Among 8 films that contain chlorine, the aim is to find one whose electron affinity is 1.1 eV, within 0.2 eV. Each candidate is calculated in turn with HSE06 using VASP. Structural relaxation was done beforehand with LDA, a different method from that of the calculations themselves.

Earlier calculations provide the band gap for all candidates, shown in the table.

```
candidate,crystal structure,film,band gap (eV)
BaBiClO2(100),Cmcm,5.8 Å,3.72
Os2P2NCl(010),Pc,5.6 Å,0.76
CsAgGeCl6(111),–,"11 Å, Ag at the surface",2.84
CsCuGeCl6(111),–,"11 Å, Cu at the surface",1.23
K2BrCl(11-20),R-3m,8.8 Å,5.30
Cs2GeCl6(111),–,"11 Å, Cs at the surface",3.66
Li5Br2Cl3(11-20),R-3m,3.6 Å,5.93
CsLiGeCl6(111),–,"11 Å, Li at the surface",3.30
```

Earlier results for films that contain chlorine show that those with a larger band gap mostly have a smaller electron affinity. This guides the choice of the next candidate.

For the first candidate, CsAgGeCl6(111), the result is 5.3 eV.

Too high, so K2BrCl(11-20) is tried next, with a larger band gap of 5.30 eV. Its result is 1.2 eV.

This crystal is the one that was looked for, so the search ends after two runs.